Goal: among 8 crystals of three elements, one with a volume per atom of 16.59 Å³, within 0.50 Å³. Candidates run one by one with PET-OMat-S in UPET. Candidates and their known mean atomic mass:

\begin{tabular}{lrr}
\hline
candidate & structure & mean atomic mass (u) \\
\hline
Al5NiRu & R3m & 42.1 \\
GaAlN2 & I4\_1/amd & 31.2 \\
MnPbS2 & C2/m & 81.6 \\
TiTaN2 & P-3m1 & 64.2 \\
AlCuAg2 & I-4m2 & 76.6 \\
In3Cu2Sn & Amm2 & 98.4 \\
Ni3SiSn3 & Cm & 80.0 \\
Mg7CdO8 & P2/m & 25.7 \\
\hline
\end{tabular}

Earlier results for crystals of three elements show that those with a higher mean atomic mass mostly have a larger volume per atom. This guides the choice.

AlCuAg2 first: 15.54 Å³. That is too low, so the next candidate has a higher mean atomic mass: MnPbS2, with 81.6 u. It gives 21.86 Å³. By a straight line through the last two points, the target lies near 77.4 u in mean atomic mass. Ni3SiSn3 (80.0 u) is nearest and gives 16.80 Å³. That meets the target. The search ends with this crystal after three runs.